Finding the biaxial strain in the (001) plane that gives LiHf2BiO6 (C2/m) a chosen minimum direct gap

We look for the biaxial strain in the (001) plane at which the minimum direct gap of LiHf2BiO6 (C2/m) reaches 3.213 eV within 0.009 eV, and answer this with PBE calculations in SIESTA 5.4.2. The available settings are -1.6, -0.8, 0, +0.8 and +1.6 %, and no others.

Our first run uses 0 % and returns 3.195 eV. The result falls short of the target, but one run alone does not indicate the direction. A second run at +0.8 % gives 3.239 eV. No available setting meets the target. The neighbours 0 % and +0.8 % bracket 3.213 eV, yet both miss it by more than the tolerance. 0 % comes closest, at 3.195 eV, and linear interpolation places the target near +0.33 %.